## Looking for the right volume per atom among crystals that contain lanthanum

Out of 12 crystals that contain lanthanum, which one has a volume per atom of 25.9 Å³, within 0.6 Å³? We calculate volume per atom one candidate at a time with PBEsol in GPAW.

We already have the mean atomic mass for every candidate, listed below.

| candidate | structure | mean atomic mass (u) |
|---|---|---|
| LaRe3Si2 | P6/mmm | 126 |
| La2TiZnO6 | P4/mmm | 49 |
| La2IrSn4 | Amm2 | 135 |
| LaIrSi3 | I4mm | 83 |
| KLaS2 | R-3m | 61 |
| NaLaHf2O6 | Amm2 | 61 |
| LaLuAl2O6 | Imm2 | 46 |
| CsLaZr2Se6 | P-6m2 | 93 |
| LaLuBiSb | R3m | 161 |
| LiLaBi2 | P4/nmm | 141 |
| La2YTaO7 | Cmmm | 60 |
| LaRhGe3 | I4mm | 92 |

So to pick the next candidate, we lean on what earlier results show for crystals that contain lanthanum: those with a higher mean atomic mass mostly have a larger volume per atom. We start with LaRe3Si2, and its volume per atom comes out at 17.1 Å³. This is too low. A crystal with a higher mean atomic mass is next. This is LaLuBiSb, with a mean atomic mass of 161 u. It gives 31.0 Å³. The linear estimate from the last two results says mean atomic mass should be about 148 u. We take LiLaBi2, with 141 u, the closest left, and get 27.3 Å³. A straight line through the last two results puts the target at a mean atomic mass of about 133 u. The closest remaining candidate is La2IrSn4, at 135 u, and it gives 26.0 Å³. This one meets the target of 25.9 Å³ within the tolerance, which makes it the crystal we were after.